The aim was to find, among 10 crystals of two elements, a crystal whose density is 8.17 g/cm³ to within 0.20 g/cm³. Each candidate was calculated separately using RPBE+D4 in VASP.

Each candidate's mean atomic mass, which was available beforehand, is given below.

| candidate | structure | mean atomic mass (u) |
|---|---|---|
| MoTe2 | P2_1/m | 117.05 |
| AlNi3 | Cu3Au type | 50.77 |
| SiC | P6_3mc | 20.05 |
| CdS | rock salt | 72.23 |
| MgO2 | Pa-3 | 18.77 |
| ScAl3 | Cu3Au type | 31.48 |
| MoSe2 | P6_3/mmc | 84.63 |
| MoSi2 | I4/mmm | 50.71 |
| BiTe | R-3m | 168.29 |
| SiC | zinc blende | 20.05 |

As a guide, earlier results for crystals of two elements suggest that a higher mean atomic mass usually goes with a higher density, and candidates are chosen on that basis.

The calculation for MoSi2, the first candidate, gives 6.50 g/cm³. That is too low, so the next candidate should have a higher mean atomic mass: MoSe2, at 84.63 u. It gave 7.31 g/cm³. A linear estimate from the last two points places the target near a mean atomic mass of 120.64 u. The closest remaining candidate is MoTe2, at 117.05 u, which yielded 8.22 g/cm³. With this result, the crystal sought has been found, after three runs.